Search for the strain along [100] under uniaxial stress that gives In2PN (Pmc2_1) the wanted density

For In2PN (Pmc2_1), the strain along [100] under uniaxial stress was sought at which the calculated density equals 5.742 g/cm³ within 0.005 g/cm³. All runs used PBEsol in the unnamed plane-wave code. Only the settings -2, -1, 0, +1 and +2 % were accessible in the calculations.

The first run, at 0 %, gives 5.719 g/cm³. Given that stretching a crystal usually lowers its density, and that the value so far is too low, the next setting is -1 %. It gives 5.744 g/cm³.

With this value inside the tolerance, the search is complete. By interpolation, the setting that gives exactly 5.742 g/cm³ is close to -0.92 %.